The in-plane stress of VC (WC type) should reach 8.20 GPa, within 1.00 GPa. The biaxial strain in the (0001) plane needed for this is found by PBEsol calculations in VASP. Runs can be made at -2, -1, +1 and +2 % and at no other settings.

The run at -1 % comes first and gives -5.71 GPa. The value so far is too low. Since more stretching needs more tensile stress, the next setting is +2 %, which gives 10.22 GPa. With the target bracketed by -1 % and +2 %, the run at +1 % gives 5.30 GPa. None of the available settings meets the target. The results for +1 % and +2 %, which are neighbours, enclose 8.20 GPa but both lie outside the tolerance. Of the two, +2 % is closer, with 10.22 GPa. Linear interpolation gives an estimate of about +1.6 %.